Among 9 crystals that contain phosphorus, we look for one with a volume per atom of 21.798 Å³, to within 0.700 Å³. Each candidate is calculated in turn, with r2SCAN+D3(BJ) in VASP. Each candidate's mean atomic mass is known in advance, and the table lists it.

| candidate | structure | mean atomic mass (u) |
|---|---|---|
| InGeP | P6_3/mmc | 72.8 |
| MoPI | P6_3mc | 84.6 |
| AlPSe4 | I222 | 62.3 |
| Ga2In2Sb3P | Amm2 | 95.7 |
| BPS4 | I222 | 28.3 |
| Al3Sb2P | Imm2 | 59.2 |
| Al4PN3 | P-43m | 22.6 |
| AlB4P2N3 | Cm | 17.4 |
| PBr5 | P4/nmm | 71.7 |

Earlier results for crystals that contain phosphorus show that those with a higher mean atomic mass mostly have a larger volume per atom. We use this to guide the choice.

Our first calculation, for AlPSe4, gives 27.895 Å³. Above the target, so we choose Al4PN3, whose mean atomic mass of 22.6 u is lower, and obtain 12.441 Å³. Since the result is below the target, we pick Al3Sb2P, with a higher mean atomic mass of 59.2 u. Result: 25.798 Å³. Too high, so we move to a lower mean atomic mass and try BPS4 (28.3 u), which gives 21.551 Å³. That is within the tolerance, so the search is over.